Search among crystals of space group P2_1/m that contain nitrogen for a given effective electron mass

One candidate at a time, PBEsol calculations in the unnamed plane-wave code are used to find which of 8 crystals of space group P2_1/m that contain nitrogen reaches an effective electron mass of 0.123 mₑ, to within 0.009 mₑ.

Values of band gap for the candidates are known from earlier calculations and are given in the following table.

```
candidate,band gap (eV)
SiGeSnN4,1.7
YGa2N3,1.2
Si2GeN4,3.6
GeSn2N4,0.5
Ge2SnN4,1.1
SiSn2N4,1.1
Ge2SiN4,2.9
Th2BrN2Cl,2.3
```

For crystals of space group P2_1/m that contain nitrogen, a larger band gap has mostly been found together with a larger effective electron mass in earlier results. The next candidate was selected on this basis.

First run, SiGeSnN4: effective electron mass 0.278 mₑ. Above target, hence a candidate with a smaller band gap: GeSn2N4 (band gap 0.5 eV) gives 0.126 mₑ. This crystal is the one sought, and the search ends here.